### Finding the strain along [11-20] under uniaxial stress at which WMo3N4 (P-6m2) reaches a target volume per atom

Using the unnamed code with HSE06, we search for the strain along [11-20] under uniaxial stress that gives WMo3N4 (P-6m2) a volume per atom of 10.01 Å³, accepting any result within 0.01 Å³ of this value. The setup permits computations at -1.6, -0.8, 0, +0.8 and +1.6 %, and no further settings are included in the series.

The search opens with a run at 0 %, which gives 9.92 Å³.

As the current result is too low and stretching a crystal usually gives it more volume, the search continues on the side this indicates, with +1.6 %. That run gives 10.01 Å³.

That is close enough to the target, so the search stops at this point, having taken two runs.